Aim: among 9 crystals that contain arsenic, find one with a density of 3.501 g/cm³ (tolerance 0.200 g/cm³). Each candidate is calculated in turn with PBEsol, using VASP 6.6.1. Each candidate's mean atomic mass, known beforehand, is listed below.

```
candidate    structure  mean atomic mass (u)
PtAs2             Pa-3                 115.0
Y2AsN           P4/mmm                  66.7
SbAsH6            R-3m                  25.3
In3As       Cu3Au type                 104.8
In2SbAs            R3m                 106.6
SbAsSe4         P4/mmm                  85.4
GaAs         rock salt                  72.3
Zr2AgAs3         P-3m1                  85.8
MnAs       zinc blende                  64.9
```

In earlier results for crystals that contain arsenic, a higher density was mostly found together with a higher mean atomic mass. This steers the choice.

The first crystal calculated is Y2AsN, giving 5.720 g/cm³.

That is above the target. Moved to a lower mean atomic mass with SbAsH6, at 25.3 u. Result: 3.202 g/cm³.

That is below the target. Moved to a higher mean atomic mass with MnAs, at 64.9 u. Result: 5.153 g/cm³.

Stopping the search here. Judging by the results and the rule behind the search, the wanted mean atomic mass should lie between 25.3 u and 64.9 u, and there is no untried candidate in that range. Closest so far is SbAsH6 at 3.202 g/cm³, against a target of 3.501 g/cm³.